Using VASP with HSE06, we go through 10 films with (001) faces, one at a time, to find an ionisation energy of 8.8 eV within 0.2 eV. The geometries used here come from an earlier relaxation with PBE. Here is the band gap of each candidate, as found in earlier calculations.

| candidate | crystal structure | film | band gap (eV) |
|---|---|---|---|
| RbBH4(001) | F-43m | 10.4 Å | 6.71 |
| CdSbS2Cl(001) | Pnma | 12.8 Å | 1.64 |
| AgCl(001) | rock salt | 16.8 Å | 2.54 |
| TiGe2O6(001) | C2 | 11.7 Å | 5.85 |
| ScN(001) | rock salt | 13.6 Å | 0.98 |
| Sc3In2N5(001) | – | 11 Å, In at the surface | 1.20 |
| Ge5S2O8(001) | – | 9 Å, S at the surface | 2.72 |
| Si2GeN4(001) | P2_1/m | 13.6 Å | 2.64 |
| GaN(001) | rock salt | 8.5 Å | 1.28 |
| BiVO4(001) | I4_1/a | 11.8 Å | 3.46 |

For films with (001) faces, earlier results suggest a simple guide: a larger band gap usually comes with a higher ionisation energy.

The search begins with GaN(001), which gives 5.3 eV. We need to go up, so we try a larger band gap: TiGe2O6(001) at 5.85 eV, which gives 9.5 eV. We need to come down, so we try a smaller band gap: BiVO4(001) at 3.46 eV, which gives 8.2 eV. This search ends without a hit. The guiding rule, together with the three runs made, suggests a band gap somewhere from 3.46 eV to 5.85 eV, yet every candidate left to try sits outside that range. The nearest value came from BiVO4(001), at 8.2 eV.